Which of 8 point defects in crystals that contain zinc has a maximum gap near the Fermi level of 1.15 eV, within 0.03 eV? Calculations with PBE in VASP 6.6.1 answer this, one candidate at a time. For each of the candidates, the distance to the site's neighbours has been determined in previous calculations. The values are as follows.

```
candidate  crystal structure                      defect  mean distance to neighbours (Å)
ZnCd2Te3                P3m1  Li-doped, cell of 24 atoms                            2.767
MgZnF4                  Cmmm  Al-doped, cell of 24 atoms                            1.865
ZnCr2S4               spinel  Mg-doped, cell of 28 atoms                            2.423
Mg6ZnSnO8               C2/m                    16.7% Al                            1.943
Li2ZnCdP2                R3m                    14.3% Bi                            3.000
MgZn2O3               Cmc2_1  La-doped, cell of 24 atoms                            2.270
Mg4ZnO5                 R-3m  Ag-doped, cell of 40 atoms                            2.268
ZnTe             zinc blende  Li-doped, cell of 32 atoms                            2.696
```

Earlier results for point defects in crystals that contain zinc show that those with a larger distance to the site's neighbours mostly have a smaller maximum gap near the Fermi level. This guides the choice among the candidates.

We begin with Ag-doped Mg4ZnO5, for which the calculation gives 1.60 eV. Being too high, this points towards a larger distance to the site's neighbours. The candidate Mg-doped ZnCr2S4, with a distance to the site's neighbours of 2.423 Å, gives 0.33 eV. Taking the last two results as lying on a straight line, one expects the target near a distance to the site's neighbours of 2.323 Å. We therefore calculate La-doped MgZn2O3, whose distance to the site's neighbours of 2.270 Å is the closest left, and obtain 1.21 eV. The search ends after three runs without a crystal that meets the requirement. Both the values obtained and the guiding rule indicate that a distance to the site's neighbours between 2.270 Å and 2.423 Å would be needed, yet no untried candidate has a distance to the site's neighbours in that range. Of the crystals examined, La-doped MgZn2O3 came nearest, with 1.21 eV.